### A crystal with a chosen surface energy among films with (11-20) faces

Which of 15 films with (11-20) faces has a surface energy of 0.467 J/m², within 0.060 J/m²? We calculate the surface energy for one candidate at a time, using PET-OMAD-S+D3(BJ) in UPET 0.3.1.

Below is the mean nearest-neighbour distance of each candidate. These numbers are from earlier calculations.

\begin{tabular}{lrrr}
\hline
candidate & crystal structure & film & mean nearest-neighbour distance (Å) \\
\hline
Al2InSb3(11-20) & P3m1 & 4.4 Å & 2.6498 \\
GaAlP2(11-20) & P3m1 & 11.5 Å & 2.3214 \\
CdPbTeSe(11-20) & P3m1 & 4.6 Å & 2.6900 \\
In5SbAs4(11-20) & R3m & 8.7 Å & 2.6316 \\
GaAlSb2(11-20) & R3m & 13.0 Å & 2.6217 \\
ZnS(11-20) & wurtzite & 5.7 Å & 2.2569 \\
ScGaN2(11-20) & P3m1 & 8.4 Å & 1.9369 \\
Al4C3(11-20) & R-3m & 6.7 Å & 1.9432 \\
K4ZnAs2(11-20) & R-3m & 11.4 Å & 2.7979 \\
AlB2P3(11-20) & P3m1 & 5.1 Å & 1.9834 \\
GaCuTeS(11-20) & R3m & 4.0 Å & 2.2894 \\
ZnCdSe2(11-20) & R3m & 6.1 Å & 2.4387 \\
ZnSiN2(11-20) & R3m & 9.2 Å & 1.7553 \\
MgTe(11-20) & wurtzite & 9.2 Å & 2.7250 \\
AlGa2P3(11-20) & P3m1 & 7.8 Å & 2.3177 \\
\hline
\end{tabular}

The choice was guided by earlier results for films with (11-20) faces. In that group, those with a larger mean nearest-neighbour distance mostly have a lower surface energy.

First we calculate GaAlSb2(11-20). It gives 0.821 J/m². The result is above the target. The next candidate should have a larger mean nearest-neighbour distance. We choose K4ZnAs2(11-20), at 2.7979 Å. It gives 0.453 J/m². The value is close enough to 0.467 J/m². This crystal is the answer.